The search covers 11 crystals that contain lanthanum, looking for a formation energy of -2.6608 eV/atom give or take 0.1000 eV/atom. Each candidate is calculated in turn, with PBE in VASP.

Values of mean nearest-neighbour distance for the candidates come from earlier calculations and are given below.

```
candidate,mean nearest-neighbour distance (Å)
LaYAl2O6 (I-42m),2.01
LaGaPd2Sb (P4/nmm),2.76
La2NiSiO6 (P4/mmm),1.99
LaGa2Pd (Cmmm),2.73
BaLaAl8 (Cmmm),2.80
KLaCr2O6 (P4/mmm),2.06
LaYO3 (Cm),2.31
LaZrFe4Si4 (C2/m),2.40
La2CrAlO6 (R-3),2.03
La2Au2GeSn (P3m1),2.90
La2NiO4 (Cmce),2.17
```

Among crystals that contain lanthanum, a larger mean nearest-neighbour distance has mostly gone with a higher formation energy in earlier results. The search uses this as a guide, within crystals that contain lanthanum.

Starting with LaYAl2O6, the result is -3.2939 eV/atom. That is too low, so next comes a crystal with a larger mean nearest-neighbour distance: La2NiO4, at 2.17 Å. It gives -2.6216 eV/atom. That result meets the target of -2.6608 eV/atom, and the search stops after two runs.